We seek, among 13 crystals that contain gallium, one with a minimum direct gap of 2.3 eV (tolerance 0.1 eV). Candidates are calculated one by one with PBEsol in ABINIT. Earlier calculations give the formation energy of each candidate, listed below.

| candidate | formation energy (eV/atom) |
|---|---|
| Ga6AsN5 (P31m) | −0.431 |
| GaB2N3 (P3m1) | −0.739 |
| AlGaO3 (C2/m) | −2.522 |
| GaIn2N3 (Cm) | −0.181 |
| Ga4InN5 (I-4) | −0.480 |
| AlGa2In3N6 (P3m1) | −0.382 |
| Ga3InTl2P6 (P-4m2) | −0.136 |
| GaIn2P3 (P3m1) | −0.238 |
| Al3GaB2N6 (P1) | −1.176 |
| AlGa2Sb2As (P3m1) | −0.189 |
| GaInN2 (Pm) | 0.037 |
| Al2Ga2AsP3 (Pm) | −0.447 |
| Ga2CdTe4 (I-4) | −0.327 |

Earlier results for crystals that contain gallium show that those with a higher formation energy mostly have a smaller minimum direct gap. This guides the choice.

1. The first candidate is Al2Ga2AsP3. Its minimum direct gap comes out at 1.3 eV.
2. The result is too low, so a crystal with a lower formation energy comes next: Al3GaB2N6, with a formation energy of −1.176 eV/atom. It gives 4.4 eV.
3. A straight line through the last two results puts the target at a formation energy of about −0.682 eV/atom. Of those left, GaB2N3 is nearest (−0.739 eV/atom) and gives 2.2 eV.

This crystal therefore meets the requirement, which ends the search.